The question is at which pressure the volume per atom of RuP2 (Pnnm) reaches 13.944 Å³, within 0.050 Å³. I answered it with r2SCAN calculations in the unnamed code. The settings available are 0, 4, 8 and 12 GPa. No other values can be run.

A first calculation at 0 GPa comes out at 14.576 Å³. At this point the result is too high. The physics helps here: pressure lowers the volume per atom. So 4 GPa is the sensible next step, and it returns 14.296 Å³. Fitting a straight line to the last two runs suggests 9.0 GPa. The closest setting on offer is 8 GPa, and the result is 14.042 Å³. Right direction, not far enough yet. The run at 12 GPa gives 13.811 Å³. No setting hits the target. The neighbouring settings 8 GPa and 12 GPa give results on either side of 13.944 Å³, but neither is within the tolerance. The closer one is 8 GPa, with 14.042 Å³. A straight line between the two results reaches 13.944 Å³ at about 9.7 GPa.